The question addressed here is at which strain along [1-100] under uniaxial stress the mean nearest-neighbour distance of SrGa2 (P6/mmm) comes to 2.811 Å, allowing a deviation of 0.001 Å. Calculations with PBEsol, run in SIESTA, are used to answer it. Because runs are possible only at 0, +1.5, +3 and +4.5 %, any setting outside this list lies beyond what the data set can address.

Starting at +1.5 %, the value obtained is 2.804 Å. The result up to here was too low. Given that stretching a crystal usually moves its atoms apart, the appropriate next setting was +4.5 %, and it gave 2.817 Å.

From a straight line through the previous two points, the target should lie at about +3.1 %. The run at +3 %, the closest setting available, returns 2.811 Å. The result falls within the tolerance around the target 2.811 Å, which ended the search after three runs.